Among 13 crystals of four elements, a crystal is sought whose formation energy lies within 0.08 eV/atom of -1.57 eV/atom. The formation energy is obtained candidate by candidate from PBE calculations in GPAW 26.7.0. For each candidate, the mean nearest-neighbour distance has been determined in earlier calculations. These values are as follows.

```
candidate            mean nearest-neighbour distance (Å)
MgZn5Cd2Se8 (P3m1)                                  2.52
ZrHfTi2O8 (P2)                                      1.96
Ti4P2IBr (P-6m2)                                    2.58
Cu2SnPbSe4 (I-4)                                    2.55
CuAgAs2Te2 (Pmn2_1)                                 2.53
Li2ScTiRh4 (R-3m)                                   2.60
BaSn3Pb2O9 (P4/mmm)                                 2.23
MgCuAsCl (I-4m2)                                    2.58
Zn2Ge2AsP3 (C2)                                     2.38
K2NbBiO6 (Fm-3m)                                    2.19
Zn2Cd3HgSe6 (P3m1)                                  2.58
HfNbGe2O8 (I-4)                                     1.88
YAl2SiGe (P3m1)                                     2.61
```

For crystals of four elements, a larger mean nearest-neighbour distance has mostly been accompanied by a higher formation energy in earlier results. This relation is used to direct the search.

The search started from HfNbGe2O8, for which the calculated formation energy is -2.23 eV/atom. Because the result is too low, a candidate with a larger mean nearest-neighbour distance followed, namely K2NbBiO6 with 2.19 Å. The calculated value is -1.81 eV/atom. From a linear estimate through the last two points, a mean nearest-neighbour distance of about 2.37 Å is expected to meet the target. Zn2Ge2AsP3, with 2.38 Å, lies closest, and it gave -0.21 eV/atom. A straight line through the last two results places the target at a mean nearest-neighbour distance of about 2.22 Å. Of the remaining candidates, BaSn3Pb2O9 comes nearest, at 2.23 Å, and it gave -1.61 eV/atom. As this agrees with the target of -1.57 eV/atom, the crystal in question is the one sought, found after four runs.